This search goes through 9 crystals of space group Pm-3m that contain nitrogen to find a lattice parameter a of 4.761 Å within 0.030 Å. The calculations use PBEsol in VASP 6.6.1, one candidate at a time.

The candidates and their known mean atomic masses are listed below.

```
candidate	mean atomic mass (u)
TiV3N4	32
Y3GaN4	49
Sc4CN3	29
Y3CdN	79
La3GaN4	68
Sc3InN4	38
Ga4N	59
Sc3GaN4	33
V4CN3	32
```

Among crystals of space group Pm-3m that contain nitrogen, a higher mean atomic mass mostly goes with a larger lattice parameter a. This is known from earlier results. We use it to choose the next candidate. For Sc3InN4, the first candidate, the lattice parameter a is 4.524 Å. The value lies below the target. The next choice is Y3GaN4, with a higher mean atomic mass of 49 u. It gives 4.761 Å. This crystal is the one that was sought. Its value matches the target of 4.761 Å within the tolerance.